**Films with (10-10) faces: screening for a target electron affinity**

This entry records a search among 8 films with (10-10) faces for one with an electron affinity of 2.65 eV, to within 0.06 eV. Candidates are calculated one after another using r2SCAN in GPAW 26.7.0. The crystal structures were relaxed beforehand with PBE.

Earlier calculations provide the band gap for every candidate, as given in the following table.

```json
[
  {"candidate": "ZnS(10-10)", "crystal structure": "wurtzite", "film": "13.3 Å", "band gap (eV)": 2.7},
  {"candidate": "AlGa5N6(10-10)", "crystal structure": "P31m", "film": "9.6 Å", "band gap (eV)": 2.4},
  {"candidate": "AlGa2In3As3P3(10-10)", "crystal structure": "P31m", "film": "12.3 Å", "band gap (eV)": 1.4},
  {"candidate": "SiC(10-10)", "crystal structure": "wurtzite", "film": "13.4 Å, H-capped", "band gap (eV)": 3.0},
  {"candidate": "HgS(10-10)", "crystal structure": "wurtzite", "film": "3.7 Å", "band gap (eV)": 1.2},
  {"candidate": "Si(10-10)", "crystal structure": "R-3", "film": "3.4 Å, H-capped", "band gap (eV)": 3.0},
  {"candidate": "SiGe(10-10)", "crystal structure": "wurtzite", "film": "10.3 Å, H-capped", "band gap (eV)": 1.1},
  {"candidate": "GaN(10-10)", "crystal structure": "wurtzite", "film": "13.9 Å", "band gap (eV)": 1.9}
]
```

Earlier results for films with (10-10) faces show that those with a larger band gap mostly have a smaller electron affinity. This trend guides the choice of candidates here. For HgS(10-10), the first candidate, the calculation gave 4.48 eV. Too high. Following the rule of thumb, Si(10-10) was chosen next for its larger band gap of 3.0 eV, and it gave 2.64 eV. The result matches the target of 2.65 eV, so this is the crystal that was looked for. The search took two runs.